**Determination of the thickness of a film with (001) faces at which BaS (rock salt) attains a prescribed electron affinity**

Runs at different values of the thickness of a film with (001) faces were performed with PBE in PySCF 2.15.1 in order to bring the electron affinity of BaS (rock salt) to 1.90 eV, within 0.01 eV. The settings accessible to the calculations are restricted to 9.6, 12.9, 16.1 and 19.3 Å.

A first run at 16.1 Å gives 1.99 eV. With the value too high and the direction of change not yet known, a second setting, 19.3 Å, is tried. This gives 2.01 eV. The previous step went in the wrong direction, so the next calculation is performed at 12.9 Å, on the other side, and gives 1.93 eV. The target has not yet been reached in the direction taken, and the search is continued at 9.6 Å, where 1.89 eV is obtained. This is within the tolerance of the target, 1.90 eV, and the search was ended after four runs.